Finding the pressure at which GaB3As2N2 (Pmm2) has a desired lattice parameter c

Using CP2K 2026.2 with LDA, we searched for the pressure that brought the lattice parameter c of GaB3As2N2 (Pmm2) to 5.428 Å, within a tolerance of 0.002 Å. Only the settings 0, 2, 4 and 8 GPa were available for the calculations.

The starting point was 0 GPa, with a result of 5.454 Å. The result was too high, so the next setting was taken on the side indicated by the relation that pressure usually shortens the lattice parameters. 2 GPa was then calculated, giving 5.441 Å. Drawing a straight line through the last two points gave an estimate of about 4.0 GPa. The nearest available setting was 4 GPa, which gave 5.428 Å. The target of 5.428 Å was thus met within the tolerance, and no further runs were made.